Identifying a crystal with a specified minimum direct gap among crystals of four elements

The aim was to find which of 9 crystals of four elements has a minimum direct gap of 2.817 eV, within 0.200 eV. Candidates were calculated one after another using mBJ in VASP 6.6.1. All structures were first relaxed with r2SCAN, a method other than the one used here.

Each candidate is listed below with its known mean atomic mass.

| candidate | mean atomic mass (u) |
|---|---|
| Sc2HfGeO7 (Cm) | 41.2 |
| Ge4Sn4Te7Se (Cm) | 108.6 |
| Mg2TiSiO6 (Cm) | 22.1 |
| KScZr2O6 (Amm2) | 36.2 |
| Sr2ZrTiO6 (I4/m) | 41.0 |
| Cs2SnPbF6 (P4/mmm) | 70.6 |
| Al2GaIn5Se8 (C2) | 83.1 |
| Zr2HfTiO8 (Cmm2) | 44.7 |
| SrZrAl2O6 (R32) | 32.9 |

Among crystals of four elements, a higher mean atomic mass mostly goes with a smaller minimum direct gap, according to earlier results. We use this to guide the search.

1. The first candidate was Sr2ZrTiO6, with a minimum direct gap of 3.615 eV.
2. The value was too high. The next candidate, Zr2HfTiO8, has a higher mean atomic mass of 44.7 u, and it gave 3.607 eV.
3. The last result exceeded the target. We therefore moved to a higher mean atomic mass and calculated Cs2SnPbF6 (70.6 u), obtaining 2.865 eV.

It is therefore the crystal that was looked for. The search required three runs.